Finding a crystal with a set formation energy among crystals of three elements

Out of 9 crystals of three elements, we want the one with a formation energy of -0.895 eV/atom within 0.030 eV/atom. The formation energy comes from PBE calculations in VASP 6.6.1, done candidate by candidate.

The table below lists the mean atomic mass of each candidate, which is already known.

| candidate | structure | mean atomic mass (u) |
|---|---|---|
| MgAlAu | half-Heusler | 83 |
| KCuCl2 | P4/mmm | 43 |
| Hf5Co9As7 | Amm2 | 93 |
| Ta2AsP | Imm2 | 117 |
| CuBiTe2 | P3m1 | 132 |
| Al2SbP | Pmn2_1 | 52 |
| Mg3Zn2O5 | I4/mmm | 28 |
| SnBrCl | P4/nmm | 78 |
| Ti2NiS4 | C2/m | 40 |

For crystals of three elements, earlier results show a formation energy that is mostly higher where the mean atomic mass is higher. We let this guide which candidate to try.

The first candidate is Ti2NiS4. Its formation energy comes out as -1.155 eV/atom. Since we fell short, we look for a higher mean atomic mass. Al2SbP, at 52 u, gives -0.348 eV/atom. A linear estimate from the last two results points to a mean atomic mass of about 44 u. The closest remaining candidate is KCuCl2, at 43 u. It gives -0.897 eV/atom. This is close enough to the target of -0.895 eV/atom, and the search ends with this crystal after three runs.